# Films with (11-20) faces that contain tellurium with a chosen ionisation energy

The aim is to find, among 11 films with (11-20) faces that contain tellurium, a crystal whose ionisation energy is 5.54 eV, to within 0.05 eV. Candidates are calculated one after the other using r2SCAN in VASP. Here are the candidates together with their mean nearest-neighbour distance, as found in earlier calculations.

| candidate | crystal structure | film | mean nearest-neighbour distance (Å) |
|---|---|---|---|
| ZnCdHgTe3(11-20) | P3m1 | 4.5 Å | 2.6722 |
| SnPb4TeS4(11-20) | R3m | 8.5 Å | 2.7453 |
| SnPbTeSe(11-20) | R3m | 6.6 Å | 2.7975 |
| MgTe(11-20) | wurtzite | 13.8 Å | 2.7561 |
| ZnAlSbTe(11-20) | R3m | 6.5 Å | 2.6208 |
| HgCdTe2(11-20) | R3m | 9.4 Å | 2.7844 |
| Pb2TeS(11-20) | R-3m | 6.5 Å | 2.9289 |
| ZnHgTeSe(11-20) | P3m1 | 12.9 Å | 2.5275 |
| Sn3Te2Se(11-20) | P-3m1 | 8.7 Å | 2.8661 |
| Cd2TeS(11-20) | R3m | 8.7 Å | 2.5763 |
| Cd5Te4S(11-20) | R3m | 4.5 Å | 2.6779 |

As a guide, earlier results show that films with (11-20) faces that contain tellurium with a larger mean nearest-neighbour distance mostly have a lower ionisation energy.

A first calculation for HgCdTe2(11-20) yields an ionisation energy of 5.34 eV. Too low. Moving to a smaller mean nearest-neighbour distance, the next choice is SnPb4TeS4(11-20) (2.7453 Å), which yields 4.52 eV. The result for SnPb4TeS4(11-20) moved away from the target, against the rule of thumb, so the mean nearest-neighbour distance is not all that counts. The search goes on. Since the result is below the target, a crystal with a smaller mean nearest-neighbour distance comes next. ZnHgTeSe(11-20), at 2.5275 Å, gives 5.53 eV. This crystal is within the tolerance, and the search is complete.